## A search over the biaxial strain in the (001) plane for a target density in HfO2 (P4_2/nmc)

The question here is at which biaxial strain in the (001) plane the density of HfO2 (P4_2/nmc) reaches 10.62 g/cm³, within 0.01 g/cm³. Calculations with PBEsol in VASP answer it. Since the calculations can only be done at 0, +0.5, +1 and +1.5 %, the question really comes down to which of these settings gets closest.

A first run at +0.5 % gives 10.71 g/cm³. The current result is too high, and stretching a crystal usually lowers its density. Putting those two together, the next setting to try was +1 %. It gave 10.63 g/cm³. That is within the tolerance, so the search stops here.